The target is a band gap of 1.82 eV for Ba2TiPbO6 (Fm-3m), within 0.02 eV. I varied the biaxial strain in the (001) plane and calculated each setting with PBEsol in Quantum ESPRESSO. I can only run it at -3.6, -2.4, -1.2 and 0 %.

Starting at 0 %, I got 1.59 eV. My first run sat at the very end of the available settings. Its value came out too low. So the search can only move in one direction. I ran -1.2 % next. The result is 1.71 eV. Drawing a straight line through the last two points puts the target near -2.3 %. The nearest setting I can use is -2.4 %. It gives 1.83 eV. That result meets the target within the tolerance. No further runs are needed.